Finding a crystal with a given Debye temperature among crystals of space group Pmm2

Among 11 crystals of space group Pmm2, we looked for one with a Debye temperature of 620.9 K, allowing 10.0 K, and evaluated the candidates one by one with MACE-MPA-0 in MACE 0.3.16.

The candidates and their known mean atomic mass are as follows.

```
candidate      mean atomic mass (u)
ZrTi2VSi8                     38.55
AlAg6Sn                       99.11
Cu6Ag6Sn3Sb                   94.15
Al8Co3NiCu3Pt                 52.32
BaZr2SnO6                     53.45
KLiTa2O6                      50.39
Mn2FePd4Pt                    98.31
SiGe2Pb                       95.14
TiWC2                         63.93
ScCuSeO                       50.87
CuAu2Pd3Sn2                  126.77
```

Among crystals of space group Pmm2, a higher mean atomic mass has mostly gone with a lower Debye temperature in earlier results, and this guides which candidate to try. A first calculation for CuAu2Pd3Sn2 yields a Debye temperature of 168.2 K. Since the result is too low, we chose ScCuSeO, whose mean atomic mass is lower at 50.87 u, and obtained 372.4 K. The value is below the target, and the next candidate therefore has a lower mean atomic mass. For ZrTi2VSi8, with 38.55 u, the result is 627.3 K. With this the target of 620.9 K is met within the tolerance, and this crystal is the answer.